**Searching crystals that contain phosphorus for a given band gap**

Which of 11 crystals that contain phosphorus has a band gap of 2.71 eV, within 0.09 eV? The band gap is calculated with LAK in VASP, one candidate at a time. All calculations used structures previously relaxed with PBEsol. The search is guided by the mean atomic mass, which is known for all candidates:

```json
[
  {"candidate": "P2O3 (Pccn)", "mean atomic mass (u)": 22.0},
  {"candidate": "Al3GaAs2P2 (Pm)", "mean atomic mass (u)": 45.3},
  {"candidate": "InBAsP (Ima2)", "mean atomic mass (u)": 57.9},
  {"candidate": "Ga2PN (P3m1)", "mean atomic mass (u)": 46.1},
  {"candidate": "Mg3P2 (P-3m1)", "mean atomic mass (u)": 27.0},
  {"candidate": "CdGeAs4P2 (P-6m2)", "mean atomic mass (u)": 68.3},
  {"candidate": "AlGa3Bi2SbP (Cm)", "mean atomic mass (u)": 100.9},
  {"candidate": "AlIn3P4 (I2_12_12_1)", "mean atomic mass (u)": 61.9},
  {"candidate": "Al2AsP (Pm)", "mean atomic mass (u)": 40.0},
  {"candidate": "Hg2PbP2 (Cmcm)", "mean atomic mass (u)": 134.1},
  {"candidate": "GaIn4Sb2P3 (Cm)", "mean atomic mass (u)": 86.5}
]
```

For crystals that contain phosphorus, earlier results suggest that a higher mean atomic mass usually comes with a smaller band gap, so the choice follows that trend. We start with AlGa3Bi2SbP, which gives 0.19 eV. A candidate with a lower mean atomic mass should bring the value up. The next one is Mg3P2, whose mean atomic mass is 27.0 u, and it gives 1.89 eV. The last value is too low. Choosing a lower mean atomic mass leads to P2O3, with a mean atomic mass of 22.0 u, which gives 2.72 eV. Since this value is within the tolerance of the target, the crystal is the one sought, found after three runs.